Which of these 10 crystals that contain oxygen has a band gap of 2.834 eV, within 0.100 eV? We calculate the band gap one candidate at a time with rVV10 in VASP. The crystal structures were relaxed beforehand with PBEsol.

The table gives the known mean atomic mass of each candidate.

```
candidate   structure  mean atomic mass (u)
SrSnO3            R-3                 50.87
Tl2Pb3O5F2     I4/mmm                 95.70
TiWO4            Cmmm                 49.28
ZnCdC2O6          R-3                 29.78
Ru2BiAsO6          R3                 58.20
BaSrTi2O6          Cm                 41.67
In2Si2O7         C2/m                 36.16
TiSnSeO2         Pmm2                 55.51
In2Pb3O5F2     I4/mmm                 80.77
Zr3HfO8         I-42m                 48.35
```

Previous calculations on crystals that contain oxygen show a pattern: where the mean atomic mass is higher, the band gap is mostly smaller. This steers our choice. First up is In2Pb3O5F2, with a band gap of 1.856 eV. The value is too low, so we went for Ru2BiAsO6, which has a lower mean atomic mass of 58.20 u. It gives 0.000 eV. The result for Ru2BiAsO6 moved away from the target, against the rule of thumb, so the mean atomic mass is not all that matters. We carry on with the search. Since we fell short, the next candidate is ZnCdC2O6, whose mean atomic mass is lower at 29.78 u. It comes out at 3.219 eV. Drawing a straight line through the two latest results, the target should sit at a mean atomic mass of roughly 33.18 u. Among those left, In2Si2O7 is nearest at 36.16 u. Its result is 2.845 eV. With that, we have found the crystal we wanted, and no further candidates need checking.